# A crystal among crystals of four elements with the target band gap

Here is how I searched 10 crystals of four elements for a band gap of 1.54 eV, to within 0.10 eV. Each candidate was calculated separately with AM05 in Quantum ESPRESSO 7.5. Before these calculations I had relaxed the crystal structures with PBEsol.

I already had the mean atomic mass for all of them:

| candidate | structure | mean atomic mass (u) |
|---|---|---|
| NiPdPt2Si4 | Pm | 83 |
| CrRu2WN4 | P3m1 | 62 |
| Al2GaInP4 | Pmm2 | 45 |
| MgZnSi2O6 | Cm | 24 |
| YAl2InO6 | R32 | 35 |
| Ba2TaBiO6 | Fm-3m | 76 |
| AlInAsP | R3m | 62 |
| ZrNbPb2O6 | P4mm | 69 |
| Cs2CdPbBr6 | Fm-3m | 106 |
| Zr2HfTiO8 | C222 | 45 |

Among crystals of four elements, a higher mean atomic mass has mostly gone with a smaller band gap in earlier results. I let that steer which candidate to try.

I began with MgZnSi2O6 and found a band gap of 3.48 eV. Too high. Next I took CrRu2WN4, whose mean atomic mass is higher (62 u), and got 0.00 eV. That was too low. I tried YAl2InO6 next, with a mean atomic mass of 35 u, which is lower, and found 2.29 eV. The result exceeded the target, and a candidate with a higher mean atomic mass was chosen, Al2GaInP4 at 45 u. This gave 1.48 eV. So this is the crystal I was looking for, and I stopped after four runs.